At what strain along [001] under uniaxial stress does ZrGeTe (P4/nmm) have a maximum zone-centre phonon frequency without LO shift of 256 cm⁻¹, within 1 cm⁻¹? PBE+D3(BJ) runs in the unnamed code are used to find out. Runs are possible only at -2.4, -1.2, 0, +1.2 and +2.4 %.

At 0 %, the first result is 244 cm⁻¹. Too low so far. With a single point the direction is unknown, so −2.4 % is tried next, giving 255 cm⁻¹. This lies within the tolerance. Done in two runs.